Calculations with EAM in LAMMPS 22 Jul 2025 were made, one candidate at a time, to find which of 14 palladium-doped crystals had a change in volume per atom of 0.73 % within 0.08 %. Values of the distance to the site's neighbours from earlier calculations are given below for all candidates.

```
candidate	crystal structure	defect	mean distance to neighbours (Å)
Al5Ag	C2/m	Pd-doped, cell of 36 atoms	2.8453
AgAu3	Cu3Au type	Pd-doped, cell of 32 atoms	2.8499
Zr3Ag	P4/mmm	Pd-doped, −1% biaxial strain in the (001) plane, cell of 32 atoms	3.1146
PtMo3	Pm-3n	Pd-doped, cell of 32 atoms	2.8251
CuAu3	P4/mmm	Pd-doped, +1.5% biaxial strain in the (001) plane, cell of 32 atoms	2.8140
Ni	fcc	Pd-doped, cell of 27 atoms	2.5314
Fe6NiPt	Fm-3m	Pd-doped, cell of 32 atoms	2.5999
Ag3Au	P6_3/mmc	Pd-doped, cell of 24 atoms	2.8677
Cu3Pt	Cu3Au type	Pd-doped, cell of 32 atoms	2.5707
Al6CuAg	Pmmm	Pd-doped, cell of 32 atoms	2.8270
Ni3Pt	Cu3Au type	Pd-doped, cell of 32 atoms	2.5894
Al2Pt	I4/mmm	Pd-doped, +1% biaxial strain in the (001) plane, cell of 24 atoms	2.5757
Ti	hcp	Pd-doped, cell of 36 atoms	2.9215
Au3Pt5	I4/mmm	Pd-doped, cell of 32 atoms	2.7966
```

Previous results for palladium-doped crystals indicated that the change in volume per atom mostly fell as the distance to the site's neighbours rose, those with a larger distance to the site's neighbours having a smaller change in volume per atom. The search followed this. For Pd-doped CuAu3, the first candidate, the change in volume per atom came out as -0.42 %. The result was too low. Next came Pd-doped Cu3Pt, with a smaller distance to the site's neighbours of 2.5707 Å, which gave 0.68 %. This was the crystal that was sought, and the search stopped after two runs.